**Matching a desired minimum direct gap across crystals that contain sulfur**

We seek, among 11 crystals that contain sulfur, a crystal whose minimum direct gap equals 0.9 eV to within 0.1 eV, calculating the minimum direct gap of each candidate in turn with VASP 6.6.1 using HSE06. The structures had been optimised beforehand with r2SCAN, a different method from that of the present calculations.

Listed below is the known mean atomic mass of each candidate crystal.

```json
[
  {"candidate": "Al2Cu2TeS3", "structure": "C2", "mean atomic mass (u)": 51},
  {"candidate": "Cd3Se2S", "structure": "Immm", "mean atomic mass (u)": 88},
  {"candidate": "Mg5Se4S", "structure": "Immm", "mean atomic mass (u)": 47},
  {"candidate": "LiCu2SbS4", "structure": "I-42m", "mean atomic mass (u)": 48},
  {"candidate": "Ga2Se2S", "structure": "Imm2", "mean atomic mass (u)": 66},
  {"candidate": "MgZn4S5", "structure": "I-4m2", "mean atomic mass (u)": 45},
  {"candidate": "Cd2TeS", "structure": "R3m", "mean atomic mass (u)": 96},
  {"candidate": "InS", "structure": "I4/mcm", "mean atomic mass (u)": 73},
  {"candidate": "SrAl2B2S7", "structure": "R32", "mean atomic mass (u)": 32},
  {"candidate": "PbS", "structure": "rock salt", "mean atomic mass (u)": 120},
  {"candidate": "Cu2HgSnS4", "structure": "I-42m", "mean atomic mass (u)": 72}
]
```

Among crystals that contain sulfur, earlier results indicate that a higher mean atomic mass mostly goes together with a smaller minimum direct gap, which served as a guide in selecting the next candidate.

1. Beginning with LiCu2SbS4, one obtains a minimum direct gap of 1.3 eV.
2. Because the last value is too high, Ga2Se2S is chosen next for its higher mean atomic mass of 66 u, yielding 2.5 eV.
3. With Ga2Se2S the search moves away from the target, which indicates that the mean atomic mass alone does not decide the outcome. As the result exceeds the target, the search turns to a crystal with a higher mean atomic mass, namely Cd2TeS (96 u), and obtains 0.9 eV.

This crystal is therefore the one that was sought, and the search ended there.